We seek the strain along the line at right angles to a shortest lattice vector under uniaxial stress at which InS (single layer) attains a minimum direct gap of 1.845 eV to within 0.009 eV, determining it through PBE calculations in VASP. It should be kept in mind that the available settings are limited to -1.5, -0.75, 0, +0.75 and +1.5 %.

The first run, at +1.5 %, gives 1.664 eV.

A value that is too low at the very end of the range leaves only the settings on one side to be tried, and the search accordingly moved to +0.75 %, where the result was 1.713 eV.

A straight line through the last two runs reaches the target at about −1.27 %, and the nearest available setting, −1.5 %, gives 1.845 eV.

Since this meets the target of 1.845 eV within the tolerance, the search ended here, having required three runs in all.